The task is to find, among 17 crystals of two elements, one with a transverse speed of sound of 1.178 km/s within 0.200 km/s. Candidates are calculated one by one with PET-OMAD-S in UPET.

From earlier calculations, the candidates have the following values of volume per atom:

| candidate | structure | volume per atom (Å³) |
|---|---|---|
| SnSe | rock salt | 26.28 |
| SrCd | CsCl type | 31.21 |
| SiC7 | P-43m | 6.80 |
| Cu3Se2 | P4mm | 16.10 |
| TaMo | P4/nmm | 16.40 |
| GaP | R-3m | 20.11 |
| RhSb3 | Im-3 | 24.75 |
| AlN | P4_2/mnm | 10.90 |
| Ge11Pb3 | R3m | 26.48 |
| NbAs | NiAs type | 17.27 |
| Si7C3 | R3m | 13.42 |
| IrPb | R-3m | 19.36 |
| PtSi | NiAs type | 15.68 |
| K2Te | antifluorite | 44.17 |
| ReW | CsCl type | 15.16 |
| BaS | rock salt | 31.94 |
| KBi2 | cubic Laves | 35.06 |

Earlier results for crystals of two elements show that those with a larger volume per atom mostly have a lower transverse speed of sound. This guides the choice among the candidates.

Starting with Ge11Pb3, the result is 1.866 km/s. Too high, so the search moves to a larger volume per atom. The choice is SrCd, with 31.21 Å³, which gives 1.801 km/s. The value is too high. With a larger volume per atom of 35.06 Å³, KBi2 is next and gives 1.284 km/s. Its result meets the target of 1.178 km/s within the tolerance, and the search among the crystals ends.